For GaN (wurtzite), we look for the strain along [0001] under uniaxial stress at which the mean nearest-neighbour distance equals 1.9357 Å within 0.0005 Å. Each run uses LDA in CP2K. Our calculations admit no settings other than -1.6, -0.8, 0, +0.8 and +1.6 %.

The first run, at 0 %, gives 1.9373 Å. So far the value is too high. Given that stretching a crystal usually moves its atoms apart, the search turns to −0.8 %, where the calculation yields 1.9357 Å. The result is close enough to the target of 1.9357 Å, so no further run is needed.